The formation energy is to be calculated with PBEsol in the unnamed plane-wave code, one crystal at a time, until one of 11 crystals that contain niobium is found with a value of -0.53 eV/atom, within 0.10 eV/atom.

The mean nearest-neighbour distance of each candidate is known from earlier calculations and is listed in the table below.

| candidate | structure | mean nearest-neighbour distance (Å) |
|---|---|---|
| TiNb2VS8 | Cm | 2.309 |
| NbAl5Ni2 | I4/mmm | 2.492 |
| TiNbSi | P3m1 | 2.531 |
| Nb2VC | P6_3/mmc | 2.331 |
| Nb2CuRu | P4/mmm | 2.708 |
| Nb2Cr2CN | P2_1/m | 2.041 |
| Hf3NbO8 | Pmm2 | 2.050 |
| HfTaNbC3 | P3m1 | 2.235 |
| MgNb2S4 | Pnnm | 2.466 |
| NbO2 | I4_1/a | 1.950 |
| NbSiSnC | Cm | 2.162 |

In earlier results for crystals that contain niobium, those with a larger mean nearest-neighbour distance mostly also had a higher formation energy. This trend is used to decide which candidate to try next.

1. TiNbSi is calculated first, and its formation energy is -0.12 eV/atom.
2. The result lies above the target, which points to a smaller mean nearest-neighbour distance. The next candidate is MgNb2S4, with 2.466 Å, and it gives -1.36 eV/atom.
3. The straight line through the two latest results reaches the target at a mean nearest-neighbour distance near 2.510 Å, so NbAl5Ni2, at 2.492 Å the nearest remaining choice, is calculated next. It gives -0.53 eV/atom.

That is within the tolerance, so this is the crystal the search was meant to find.